Aim of these runs: find the biaxial strain in the (0001) plane at which the Fermi velocity of MoP (NiAs type) comes to 6.040 ×10⁵ m/s within 0.004 ×10⁵ m/s. Method: PBEsol, program: VASP. I can only run the calculations at -2, -1, 0, +1 and +2 %.

Run 1, at +2 %, gives 5.972 ×10⁵ m/s.

Result of the first run too low, and that run used the extreme setting at its end of the range. So I can only move one way. 0 % gives 6.032 ×10⁵ m/s.

The step went the right way but fell short. At −1 %, further on, I get 6.042 ×10⁵ m/s.

Close enough to 6.040 ×10⁵ m/s. I stop the search after three runs.

From interpolation between the runs, 6.040 ×10⁵ m/s itself would fall at about −0.80 %.